We look for the biaxial strain in the (001) plane that brings the volume per atom of BaTaO3 (cubic perovskite) to 13.654 Å³, allowing a tolerance of 0.030 Å³. The calculations use PET-OMat-S in UPET 0.3.1. Since calculations could be done at -3, -2, -1 and 0 % only, the question must be answered among these values.

We begin at 0 % and obtain 14.057 Å³. With the value too high, the relevant fact is that stretching a crystal usually gives it more volume. Accordingly the next run uses -2 %, giving 13.664 Å³. Since this is within the tolerance of the target value, the search is complete after two runs.